A search for a set density across crystals that contain rhodium

Among 16 crystals that contain rhodium, we look for one whose density equals 6.725 g/cm³ within 0.400 g/cm³. VASP 6.6.1 calculates the density at the PBEsol level for one candidate at a time. Each candidate's mean atomic mass is already known and appears below.

| candidate | structure | mean atomic mass (u) |
|---|---|---|
| Cu2PtRh | I4/mmm | 106.27 |
| HfRhAs | half-Heusler | 118.77 |
| NbRh | P4/mmm | 97.91 |
| AlRhRu | Cmcm | 76.99 |
| Al8CoCu2Rh | P422 | 42.07 |
| Rh2W | Cmcm | 129.89 |
| Co2RhRu | P2/m | 80.46 |
| Al3Co2Rh | P-3m1 | 50.29 |
| Ni3RhRu | Cm | 76.01 |
| CoCu2RhIr2 | Pmm2 | 112.23 |
| LaInRh2Bi | I4mm | 133.71 |
| AlRh3 | P-6m2 | 83.93 |
| RhIrSb2Se2 | P2_1 | 116.10 |
| RhB | NiAs type | 56.86 |
| Al8Ni5Cu2Rh | Cmmm | 46.21 |
| Sc3RhC4 | Immm | 35.73 |

Earlier results show a trend within crystals that contain rhodium. A higher mean atomic mass mostly comes with a higher density, which points to the next candidate.

We start with AlRhRu, which gives 9.333 g/cm³.

The result exceeds the target. We move to a lower mean atomic mass and take Al3Co2Rh (50.29 u), which yields 6.992 g/cm³.

This crystal satisfies the target of 6.725 g/cm³ within the tolerance, and the search closes after two runs.